**How to set the pressure so that HfSnO4 (P4/mmm) reaches a chosen lattice parameter a**

We want the pressure at which HfSnO4 (P4/mmm) has a lattice parameter a of 3.58 Å, give or take 0.01 Å. The runs below use r2SCAN in GPAW. You can't pick an arbitrary value here. Runs are possible only at 0, 4, 8 and 12 GPa.

The first run, at 4 GPa, gives 3.56 Å. At this point the result is too low. The physics helps here: pressure usually shortens the lattice parameters. So 0 GPa is the sensible next step, and it returns 3.58 Å. That meets the target within the tolerance, and the search ends here.